**Search among crystals that contain nickel for a target maximum zone-centre phonon frequency without LO shift**

Candidates are taken from 13 crystals that contain nickel and calculated one by one with UPET at the PET-OMat-S level, until one has a maximum zone-centre phonon frequency without LO shift within 10.00 cm⁻¹ of 274.84 cm⁻¹.

Mean atomic mass is already known for each candidate:

| candidate | structure | mean atomic mass (u) |
|---|---|---|
| Ni3RuSi2 | P-3m1 | 55.6 |
| ZnBe6Ni | R-3m | 22.3 |
| NiRuSi | half-Heusler | 62.6 |
| Fe2NiIr | P4/mmm | 90.7 |
| NiSiGe | half-Heusler | 53.1 |
| Ni6Cu2PdSn3 | P-3m1 | 78.5 |
| Ni3Sn2Sb2 | Cm | 93.9 |
| InNiAgPd | P3m1 | 97.0 |
| Co3Ni2IrRu2 | Pmmm | 86.1 |
| Mg2ZnCd2Ni | F222 | 66.3 |
| Al6Ni4CuPt | Pm | 54.6 |
| Ni2PCl | P-4m2 | 46.0 |
| Co2NiIrSi8 | R3m | 49.5 |

Earlier results for crystals that contain nickel show that those with a higher mean atomic mass mostly have a lower maximum zone-centre phonon frequency without LO shift. This guides the choice of candidates. First calculated: Ni3Sn2Sb2, with a maximum zone-centre phonon frequency without LO shift of 236.78 cm⁻¹. Below target. A candidate with a lower mean atomic mass is taken: Co3Ni2IrRu2, mean atomic mass = 86.1 u, giving 245.49 cm⁻¹. Linear estimate from the last two results: mean atomic mass ≈ 59.8 u. Nearest remaining candidate: NiRuSi (62.6 u), result 276.10 cm⁻¹. This crystal fits the search, which ends after three runs.